**Screening crystals of space group P-4m2 that contain oxygen for a wanted mean nearest-neighbour distance**

Which of these 11 crystals of space group P-4m2 that contain oxygen has a mean nearest-neighbour distance of 2.0615 Å, to within 0.0040 Å? We work through them one at a time with CHGNet 0.3.0 in the chgnet package. For every candidate we already know the mean atomic mass. It is listed below.

| candidate | mean atomic mass (u) |
|---|---|
| MgZnO2 | 30 |
| HfTiO4 | 48 |
| LaTaO4 | 64 |
| Hf3VO8 | 60 |
| ZrHfO4 | 56 |
| HfSn3O8 | 55 |
| Li3Ti8O16 | 24 |
| TaNbV2O8 | 42 |
| TaVO4 | 49 |
| Hf3SnO8 | 65 |
| HfVO4 | 49 |

Earlier results for crystals of space group P-4m2 that contain oxygen show that those with a higher mean atomic mass mostly have a larger mean nearest-neighbour distance. We use this to guide the choice among the candidates.

The first candidate is HfTiO4. Its mean nearest-neighbour distance comes out as 1.9773 Å. That is too low, so next we take a crystal with a higher mean atomic mass: Hf3SnO8, whose mean atomic mass is 65 u. It gives 2.0599 Å. This is close enough to the target of 2.0615 Å, and the search ends with this crystal after two runs.